### Searching crystals of space group I4/mmm that contain boron for a chosen volume per atom

Here the task was to find, among 13 crystals of space group I4/mmm that contain boron, a crystal with a volume per atom of 12.38 Å³ (tolerance 0.50 Å³). We worked through them one by one with PBE calculations in the unnamed plane-wave code. What we knew going in was the mean atomic mass of each candidate, shown below.

| candidate | mean atomic mass (u) |
|---|---|
| Al2BAs2 | 43 |
| Al3BN2 | 20 |
| Al2B3N5 | 16 |
| BaMg2B2 | 42 |
| PbB2 | 76 |
| Si3B | 24 |
| TaSi5B2 | 43 |
| CaB3 | 18 |
| Ta2B2O | 80 |
| In4B2As | 79 |
| B5C2 | 11 |
| HfB2 | 67 |
| FeB3 | 22 |

Among crystals of space group I4/mmm that contain boron, earlier results showed a higher mean atomic mass mostly going with a larger volume per atom, and that guided which candidate we picked.

We started with B5C2, which gave 7.12 Å³. To bring the value up, the next pick had a higher mean atomic mass. It was BaMg2B2, whose mean atomic mass was 42 u, and the result was 18.30 Å³. Going by a straight line through the two latest results, we wanted a mean atomic mass near 26 u. That pointed to Si3B, with 24 u, which gave 12.41 Å³. So this was the crystal we had been looking for.